Objective: the biaxial strain in the (010) plane at which Zr2HfTiO8 (C222) has a band gap of 6.3 eV, to within 0.1 eV. Method: evGW@r2SCAN as implemented in VASP. Crystal structures were relaxed beforehand with PBEsol. Calculations are available only at the following settings: -3, -1.5, 0, +1.5 and +3 %.

Starting at 0 %, the calculation returns 5.9 eV. The value falls short of the target, and the direction of change is not yet known. A run at −1.5 % gives 6.1 eV. The linear estimate is −3.0 %. The nearest setting, −3 %, is calculated next and gives 6.3 eV. This agrees with the target within the tolerance. The search ends after three runs.